Crystals that contain gallium with a given minimum direct gap

Which of 13 crystals that contain gallium has a minimum direct gap of 1.97 eV, within 0.08 eV? The minimum direct gap is calculated for one candidate at a time with HSE06 in VASP. The crystal structures were relaxed beforehand with r2SCAN.

Known values of mean atomic mass for the candidates are as follows.

| candidate | mean atomic mass (u) |
|---|---|
| Al2GaInSb4 (P3m1) | 90.69 |
| Ga3AlAs4 (P-43m) | 66.98 |
| AlGa4Sb2As3 (R3m) | 77.42 |
| GaIn5N6 (P-6m2) | 60.66 |
| Al2Ga5As4P3 (R3m) | 56.80 |
| Al2GaInSb4 (R3m) | 90.69 |
| Ga3InP4 (P-4m2) | 55.99 |
| GaTlSe2 (I4/mcm) | 108.01 |
| Mg2GaCuSe4 (I-42m) | 62.22 |
| ScGaN2 (P4/mmm) | 35.67 |
| AlGaIn2AsP3 (Amm2) | 61.77 |
| ScGa2N3 (Immm) | 37.74 |
| GaIn3As4 (P3m1) | 89.23 |

Earlier results for crystals that contain gallium show that those with a higher mean atomic mass mostly have a smaller minimum direct gap, which guides the choice of candidates.

The first calculation, of Al2GaInSb4 (R3m), yields 0.81 eV. Too low, so the search turns to a lower mean atomic mass, choosing GaIn5N6 (60.66 u), which gives 1.14 eV. Since the value is too low, ScGa2N3 follows, with its lower mean atomic mass of 37.74 u. The result is 2.96 eV. A straight line through the last two results puts the target at a mean atomic mass of about 50.21 u. Of those left, Ga3InP4 comes nearest (55.99 u) and gives 2.24 eV. The value is too high. Al2Ga5As4P3 is calculated next, because its mean atomic mass of 56.80 u is higher. The result is 1.98 eV. This crystal is therefore the one sought, and the search ends.